At what strain along [001] under uniaxial stress is the density of CsAu (CsCl type) equal to 6.636 g/cm³, within 0.008 g/cm³? We settle this with PBE calculations in the unnamed code. In this set of calculations, runs are possible at -2.4, -1.2, 0, +1.2 and +2.4 % and nowhere in between.

At +2.4 %, the first result is 6.476 g/cm³. The current value is too low. From physics, stretching a crystal usually lowers its density, so the search moves on to 0 %. The result is 6.556 g/cm³.

A straight line through the last two runs reaches the target at about −2.4 %. The nearest available setting is −2.4 %, and it gives 6.640 g/cm³. That is within the tolerance, so the search ends here after three runs.